Among 11 films that contain gallium, one with an ionisation energy of 7.2 eV (tolerance 0.1 eV) is sought. The ionisation energy is calculated candidate by candidate using r2SCAN in the unnamed plane-wave code. All structures used here had previously been relaxed with PBEsol.

The band gap of each candidate, known from earlier calculations, is listed below.

| candidate | crystal structure | film | band gap (eV) |
|---|---|---|---|
| Ga2In2BiP3(010) | Cm | 10.2 Å | 0.91 |
| Ga3InSb2AsP(010) | Cm | 8.4 Å | 1.13 |
| GaInSb2(11-20) | P3m1 | 6.7 Å | 0.67 |
| Ga5AsP4(11-20) | R3m | 5.8 Å | 0.55 |
| GaN(10-10) | wurtzite | 5.5 Å | 2.30 |
| AlGa3In2N6(10-10) | P31m | 14.8 Å | 1.62 |
| GaIn3N4(11-20) | R3m | 3.4 Å | 1.52 |
| Ga5SbAs2P2(100) | Imm2 | 8.0 Å | 0.86 |
| Ga2SbAs(11-20) | R3m | 6.3 Å | 0.27 |
| ScGaO3(11-20) | R3c | 10.3 Å | 3.80 |
| ZnGa2S4(101) | I-42m | 18.6 Å | 2.37 |

Among films that contain gallium, a larger band gap has mostly gone with a higher ionisation energy in earlier results. The search uses this to pick the next candidate. The first candidate is Ga5SbAs2P2(100), with an ionisation energy of 4.9 eV. The result falls short of the target, so a crystal with a larger band gap is needed. ScGaO3(11-20), with 3.80 eV, gives 7.2 eV. This is the crystal that matches 7.2 eV, so the search finishes here.